This page records a search for the strain along [010] under uniaxial stress that brings the transverse strain of MnFePt2 (Pmmm) to -0.299 % (tolerance 0.070 %), using MACE-MPA-0 in MACE. Runs are possible at -1.6, -0.8, +0.8 and +1.6 % and at no other settings.

First run: -1.6 %, result 0.713 %. The result so far is too high. Since a crystal that is stretched in one direction usually shrinks across it, I moved to -0.8 %, which gives 0.345 %. The linear estimate from the last two points is about +0.60 %. I ran the closest available setting, +0.8 %, and got -0.312 %. The target of -0.299 % is met within the tolerance, and the search stops.